Finding the thickness of a film with (11-20) faces that gives ZnCdSeS (R3m) a set band gap

Find, with PBEsol in the unnamed code, the thickness of a film with (11-20) faces that gives ZnCdSeS (R3m) a band gap of 1.75 eV within 0.02 eV. Runs are possible only at 6, 8, 10 and 12 Å.

A first run at 12 Å yields 1.43 eV.

Since the first run, at an end setting, already gave a value that is too low, only one side is left. Next: 8 Å, giving 1.76 eV. The target of 1.75 eV is met within the tolerance, and the search stops here.